This part of the report searches for the pressure that gives Rb2HgF4 (I4/mmm) a volume per atom of 20.50 Å³, within 0.05 Å³, based on calculations with r2SCAN in GPAW. Only the settings 0, 0.5, 1, 1.5 and 2 GPa were available for the runs.

Starting at 0 GPa, the calculation returns 20.73 Å³.

It is known that pressure lowers the volume per atom. As the current value was too high, this pointed towards 0.5 GPa, and that run returned 20.47 Å³. This meets the target of 20.50 Å³ within the tolerance, which brought the search to an end.